Which of 12 crystals that contain iodine has a band gap of 0.90 eV, within 0.10 eV? Candidates are calculated one after another with RPBE in GPAW 26.7.0. All structures were first relaxed with PBE.

The table lists the candidates with their known mean atomic masses.

| candidate | mean atomic mass (u) |
|---|---|
| Rb2SnI4Br2 (Imm2) | 106.34 |
| AgI (rock salt) | 117.39 |
| K2ReI6 (Fm-3m) | 113.98 |
| CaHgI2F2 (R-3m) | 88.74 |
| Cs2SnI4Br2 (Imm2) | 116.88 |
| Li6I3N (I4/m) | 43.63 |
| K2PtI6 (Fm-3m) | 114.96 |
| Cs3ICl2 (P-6m2) | 99.42 |
| Tl3ICl2 (P-6m2) | 135.16 |
| CaZnI2F2 (R-3m) | 66.21 |
| CaMnI2F2 (R-3m) | 64.47 |
| Ag2I3 (R-3c) | 119.29 |

Among crystals that contain iodine, a higher mean atomic mass has mostly gone with a smaller band gap in earlier results, and the search uses this to choose.

Ag2I3 comes first. Its band gap is 0.00 eV. With the result too low, Cs3ICl2 is chosen for its lower mean atomic mass of 99.42 u. It returns 3.96 eV. Joining the two latest results by a straight line points to a mean atomic mass of roughly 114.77 u. K2PtI6, with 114.96 u, is nearest among those left and yields 0.47 eV. Linear estimate: a mean atomic mass near 113.05 u. The closest remaining candidate is K2ReI6, at 113.98 u, with a result of 0.94 eV. This crystal matches the target of 0.90 eV and is the one that was looked for. The search ends after four runs.